Using PBE in GPAW with local orbitals, we searched for the strain along [001] under uniaxial stress that brings the minimum direct gap of Pb2SeS (P4/mmm) to 0.243 eV, with a tolerance of 0.004 eV. All calculations start from structures that had previously been relaxed with PBEsol. Only the settings -2, -1, 0, +1 and +2 % were available for runs, and no values between them have been computed.

A first run at +2 % yielded 0.254 eV. Since the first result was too high and had come from a setting at the edge of the range, every remaining candidate lay on a single side of it. The search moved to 0 %, and this run gave 0.227 eV. A straight line through the last two runs reaches the target at about +1.2 %. The nearest available setting is +1 %, and the run there gave 0.243 eV. Since this is within the tolerance, the search was complete.